Reaching a target density in SnPb5Se3S3 (Cm) by varying the strain along [100] under uniaxial stress

The question: at which strain along [100] under uniaxial stress does the density of SnPb5Se3S3 (Cm) reach 7.732 g/cm³, within 0.008 g/cm³? Calculations with PBEsol in VASP 6.6.1 answer it. Runs are available only at -4.5, -3, -1.5 and 0 %.

First run: at 0 %, the result is 7.713 g/cm³. At this point the value is too low. A known fact helps here: stretching a crystal usually lowers its density. It points the search toward −3 %. The value for −3 % is 7.801 g/cm³. The target is bracketed by −3 % and 0 %. A run at −1.5 %, inside that range, gives 7.755 g/cm³. Consider the neighbours −1.5 % and 0 %. One result lies below 7.732 g/cm³, the other above. Both lie outside the tolerance. The closer of the two is 0 %, at 7.713 g/cm³. Drawing a straight line between them gives about −0.7 % for the target.

All runs so far are collected below in the order in which they were carried out.

| strain (%) | density (g/cm³) |
|---|---|
| 0 | 7.713 |
| −3 | 7.801 |
| −1.5 | 7.755 |